### Searching crystals of four elements for a given mean nearest-neighbour distance

Among 10 crystals of four elements, we look for one with a mean nearest-neighbour distance of 1.91 Å ± 0.04 Å. Candidates are calculated one by one with PBE in GPAW 26.7.0. Each candidate's mean atomic mass, known in advance, is given below.

| candidate | structure | mean atomic mass (u) |
|---|---|---|
| Cd4TeSeS2 | P3m1 | 90.04 |
| CuAu3Sn2Sb2 | P2/m | 141.92 |
| K4BiAsO5 | Amm2 | 47.30 |
| ZrHfSi2O8 | I-4m2 | 37.82 |
| Zr2HfTaN4 | P3m1 | 74.74 |
| LaTi2TaO8 | I-4m2 | 45.30 |
| Na2Au2TeSe | P4mm | 107.75 |
| AlIn2BiP2 | P3m1 | 87.92 |
| Hf8Al2C3N3 | P-3m1 | 97.50 |
| BaSn2PbO6 | P4/mmm | 67.79 |

The choice uses a trend from earlier results for crystals of four elements: where the mean atomic mass is higher, the mean nearest-neighbour distance is mostly larger. The search starts with CuAu3Sn2Sb2, which gives 2.78 Å. Too high, so next a crystal with a lower mean atomic mass: BaSn2PbO6, at 67.79 u. It gives 2.24 Å. The result is above the target. A lower mean atomic mass is needed, so ZrHfSi2O8 (37.82 u) comes next and gives 1.73 Å. Linear estimate from the last two results: mean atomic mass about 48.40 u. The nearest remaining candidate, K4BiAsO5 at 47.30 u, gives 2.24 Å. By a straight line through the last two points, the target lies near a mean atomic mass of 41.17 u. LaTi2TaO8, with 45.30 u, comes closest and gives 1.90 Å. This crystal meets the target 1.91 Å, and the search ends.